At which biaxial strain in the (0001) plane does the volume per atom of Bi2Sb2Te3Se3 (R3m) reach 28.9 Å³, within 0.1 Å³? Calculations with PBE+D3(BJ) in VASP answer this. Runs can only be done at -3, -2, -1 and 0 %. Nothing in between is available.

At -2 %, the first calculation yields 29.2 Å³. The value so far is too high. Since stretching a crystal usually gives it more volume, the next run moves to -3 %, which gives 28.9 Å³. The target of 28.9 Å³ is met within the tolerance, and the search finishes after two runs.